To find the pressure at which H9C14I (Pnma) has a minimum direct gap of 2.580 eV within 0.020 eV, runs at several settings are calculated with r2SCAN+D3(BJ) in the unnamed code. Calculations are available only at 0, 1.5, 3 and 6 GPa.

At 0 GPa, the first calculation gives 2.744 eV. The search began at the end of the range of settings, where the result came out too high. This leaves settings on one side only. With 1.5 GPa the calculation gives 2.640 eV. The last two runs, joined by a straight line, point to about 2.4 GPa. The nearest setting on offer is 3 GPa. It gives 2.569 eV. That is close enough to the target of 2.580 eV, and the search stops here.

The following table gives every run mentioned above, listed in the order they were made.

| pressure (GPa) | minimum direct gap (eV) |
|---|---|
| 0 | 2.744 |
| 1.5 | 2.640 |
| 3 | 2.569 |